The task is to find the share of Se replaced by S at which the transverse speed of sound of Zn2AlAgSe4 (I-42m) reaches 2.28 km/s, within 0.02 km/s. We answer this with PET-MAD-S 1.6 calculations in UPET. The available settings are 0, 25, 50, 75 and 100 %. Nothing in between can be computed.

Starting at 0 %, we obtain 2.11 km/s. The first run, at the outermost setting, gave a value that is too low. With that, the search can only move in one direction. Next comes 25 %, with a result of 2.19 km/s.

From the last two runs, a linear estimate puts the target at roughly 53 %. We run at 50 %, as close as we can get, and obtain 2.28 km/s. This is within the tolerance of the target, so the search stops here.